We want the biaxial strain in the (001) plane at which Zr3HfO8 (P-4m2) has a mean nearest-neighbour distance of 2.0888 Å, give or take 0.0007 Å. To find it we run PET-OMat-S calculations with UPET. Keep in mind, though, that runs are possible at 0, +0.5, +1 and +1.5 % and nowhere in between.

First we try 0 %. That gives 2.0736 Å. What we have so far is too low. Physics helps here: stretching a crystal usually moves its atoms apart. Following that, the next setting is +0.5 %, and it gives 2.0785 Å. From the last two runs, a straight line suggests about +1.55 %. So +1.5 % is next, being the nearest we have, and it comes out at 2.0883 Å. This lands close enough to 2.0888 Å, so we are done after three runs.